Finding the biaxial strain in the (0001) plane that gives LaAlO3 (R-3c) the wanted density

Goal: the biaxial strain in the (0001) plane that brings the density of LaAlO3 (R-3c) to 6.29 g/cm³, within 0.01 g/cm³. Each run is a calculation with PET-OMat-S in UPET. The calculations can be set up at -0.8, 0, +0.8 and +1.6 %, and at no other settings.

I start at 0 %, which gives 6.38 g/cm³. So far the result is too high. It is known that stretching a crystal usually lowers its density. That points to +0.8 % as the next setting, and it gives 6.30 g/cm³. The target of 6.29 g/cm³ is now met within the tolerance, so the search ends after two runs.